Finding the share of Se replaced by Te that gives Bi2Sb2Se3S3 (R3m) the right density

To settle which share of Se replaced by Te yields a density of 6.326 g/cm³ for Bi2Sb2Se3S3 (R3m), within 0.010 g/cm³, a series of PET-OMat-S+D3(BJ) calculations was run in UPET. Because runs can only be performed at 0, 16.7, 50, 83.3 and 100 %, the question comes down to choosing among these settings.

At 83.3 %, the opening run comes out at 6.563 g/cm³. Too high, then. With just one result there is no telling which way to turn, so the search tries 100 % next and obtains 6.621 g/cm³.

A linear estimate from the last two runs points to roughly 15 %, so the next run uses the nearest available setting, 16.7 %, and yields 6.377 g/cm³. The direction was right and the distance too short. Going on to 0 % gives 6.324 g/cm³. This result is close enough to the target of 6.326 g/cm³, and the search stops.